A target uniaxial stress of -1.2 GPa, with a tolerance of 0.1 GPa, is set for Al2Ga4As3P3 (P3m1). The required strain along [11-20] under uniaxial stress is located by calculations with PBEsol in VASP. Runs are possible only at the following settings: -1, -0.5, +0.5 and +1 %.

The search is started at +0.5 %, where 0.6 GPa is obtained. The value obtained so far is too high. Since more stretching needs more tensile stress, -0.5 % was run next, and -0.6 GPa was obtained. A linear estimate from the last two runs places the target at about -1.00 %. The run is made at -1 %, the nearest available setting, and gives -1.2 GPa. The tolerance is met, and the search is concluded after three runs.